For Al2CdTe2Se2 (C2), we look for the biaxial strain in the (001) plane that gives a volume per atom of 28.0 Å³ within 0.1 Å³. The volume per atom is calculated with PBEsol, using VASP. Runs can be done at -3, -1.5, 0, +1.5 and +3 %, and at no other setting.

Starting at 0 %, the calculation gives 28.6 Å³.

The next run uses -1.5 % and gives 28.0 Å³. This choice follows from two facts: the value so far is too high, and stretching a crystal usually gives it more volume. The result meets the target of 28.0 Å³ within the tolerance. The search stops here.